Here the search runs over 12 crystals of space group C2/m: the aim is a formation energy of -0.46 eV/atom, within 0.07 eV/atom, and each candidate is calculated on its own with SevenNet-l3i5 in SevenNet.

Earlier calculations already give the mean nearest-neighbour distance of each candidate, as the table below shows.

```
candidate	mean nearest-neighbour distance (Å)
NiPt2Ir2	2.63
Ba2LaNbO6	2.21
LuYNi4Si4	2.44
ZrTi2TaN4	2.14
CuAu3Sn4	2.77
Co2Rh3Ru	2.59
Co2NiSe4	2.39
Ta2Nb3C5	2.24
Ti2WMoC4	2.17
TaPb2AsS6	2.56
CoPt2Rh	2.68
Sr2HfSnN4	2.35
```

Previous results for crystals of space group C2/m suggest a useful rule: where the mean nearest-neighbour distance is larger, the formation energy is mostly higher too. The search makes use of this.

1. First up is LuYNi4Si4: its formation energy comes out at -0.86 eV/atom.
2. That is too low, so the next candidate should have a larger mean nearest-neighbour distance: TaPb2AsS6, with 2.56 Å. It gives -0.48 eV/atom.

This crystal is the one the search set out to find.